Runs with PBEsol in GPAW determine at which share of Si replaced by Ge the distance to the site's neighbours of ZrTiSi2 (Pmn2_1) comes to 2.668 Å, within 0.001 Å. The available settings are limited to 0, 6.25, 12.5 and 25 %.

A first run at 0 % yields 2.631 Å. The result of the first run, made at an end of the range, is too low. Only settings on one side are left, and 6.25 % comes next, giving 2.665 Å. Right direction, too short a step. The next run, at 12.5 %, gives 2.668 Å. This meets the target within the tolerance. The search ends after three runs.